# Choosing from crystals of space group P4/mmm that contain fluorine by minimum direct gap

Among 9 crystals of space group P4/mmm that contain fluorine, the aim is one with a minimum direct gap of 2.5 eV, within 0.1 eV. Candidates are calculated one after another with r2SCAN in GPAW. Previous calculations provide the volume per atom for all candidates, as follows:

```
candidate  volume per atom (Å³)
Sr2AsF                     26.2
TaO2F                      15.1
K2PdF4                     18.3
CaF2                       13.7
ScH2F                      15.1
CsPbIF2                    32.6
NbO2F                      15.0
K2SnPbF6                   21.1
CsBr2F                     33.5
```

Earlier results for crystals of space group P4/mmm that contain fluorine point to a rule that holds for most of them: a larger volume per atom goes with a smaller minimum direct gap. The candidates were picked on that basis.

The first candidate is CaF2, with a minimum direct gap of 6.4 eV.

Too high. I moved to a larger volume per atom with CsBr2F (33.5 Å³), which gives 2.2 eV.

A straight line through the last two results puts the target at a volume per atom of about 32.1 Å³. Of those left, CsPbIF2 comes nearest (32.6 Å³), and it gives 2.4 eV.

This crystal is the one being sought, so the search ends after three runs.